For AlN (zinc blende), we look for the biaxial strain in the (110) plane that brings the mean nearest-neighbour distance to 1.8926 Å, allowing a deviation of 0.0008 Å, and we do so by running MEAM calculations in LAMMPS. In answering this, we are restricted to the settings at which a run can be made, namely -1.6, -0.8, 0, +0.8 and +1.6 %.

Our first run is made at -0.8 % and returns 1.8834 Å. So far the result is too low. Physics tells us that stretching a crystal usually moves its atoms apart, and following that hint we move to 0 %, where the value comes out at 1.8901 Å. Since the last step helped but did not reach the target, we go further, to +1.6 %, where the calculation gives 1.8957 Å. A straight line through the last two runs reaches the target at about +0.71 %. The nearest available setting is +0.8 %, which gives 1.8927 Å. Since this is within the tolerance of the target, the search ends at this point.